This section looks for the strain along [100] under uniaxial stress that brings the band gap of YTaSi2O8 (I-4m2) to 5.38 eV within 0.01 eV. Each run is an HSE06@PBE calculation in GPAW. The geometries come from an earlier relaxation with PBE. Runs can only be done at the following settings: -2, -1, 0, +1 and +2 %.

Our starting point is +1 %, with a result of 5.29 eV.

Since the value is too low and one run gives no direction, we try 0 % next, which gives 5.32 eV.

Fitting a straight line to the last two points gives about -2.0 %. The closest setting we can use is -2 %, with a result of 5.38 eV.

That is close enough to 5.38 eV, and the search ends after three runs.

Below is the full list of runs, kept in the order in which they were made.

```
strain (%)	band gap (eV)
1	5.29
0	5.32
-2	5.38
```